Using VASP 6.6.1 with PBE+D3(BJ), we calculate the Young's modulus of one candidate at a time until one of the 12 crystals of three elements comes within 4.0 GPa of 118.2 GPa. Earlier calculations provide the volume per atom for all candidates, listed here.

| candidate | structure | volume per atom (Å³) |
|---|---|---|
| Ge2Se3S | P3m1 | 21.55 |
| Au2WS4 | P-42m | 24.01 |
| WPBr | R3m | 18.38 |
| PtIrO4 | P-3m1 | 11.94 |
| Mg4I5Br3 | Cm | 31.10 |
| TiSnTe4 | P2/m | 28.63 |
| HfSiO | P4/nmm | 12.77 |
| Y2Te2S | R-3m | 28.86 |
| In2SeS | P3m1 | 27.70 |
| Bi4Te3Se3 | R-3m | 30.77 |
| CuIBr | P-4m2 | 28.12 |
| HfTiS4 | P-3m1 | 19.85 |

The search is guided by a trend seen in earlier results for crystals of three elements, where a larger volume per atom mostly goes with a lower Young's modulus.

1. The search starts at HfSiO, and the Young's modulus we obtain is 295.8 GPa.
2. The result is above the target, so the next candidate should have a larger volume per atom. We take TiSnTe4, whose volume per atom is 28.63 Å³, and get 41.4 GPa.
3. Drawing a straight line through the two latest results, we expect the target at a volume per atom of about 23.84 Å³. We take Au2WS4, at 24.01 Å³, and obtain 43.3 GPa.
4. We fell short, so next comes WPBr, whose volume per atom of 18.38 Å³ is smaller. Its result is 121.6 GPa.

This crystal meets the target of 118.2 GPa within the tolerance, so it is the one we were looking for. The search took four runs.